At which strain along [110] under uniaxial stress does the uniaxial stress of ZrHf2NbO8 (P-4m2) come to 4.629 GPa, within 0.600 GPa? Calculations with PBE, carried out in VASP, are used to answer this. Calculations can be carried out only at the following settings: -1.5, -0.75, +0.75 and +1.5 %.

The initial calculation at +0.75 % yields 2.857 GPa. It is known that more stretching needs more tensile stress. As the value so far is too low, the next setting lies on the side this indicates, and the run at +1.5 % gives 5.683 GPa. The target of 4.629 GPa lies between the results for +0.75 % and +1.5 %, which are neighbouring settings, but neither result is within the tolerance. The closer of the two is +1.5 %, with 5.683 GPa. A straight line between the two results reaches the target at about +1.22 %.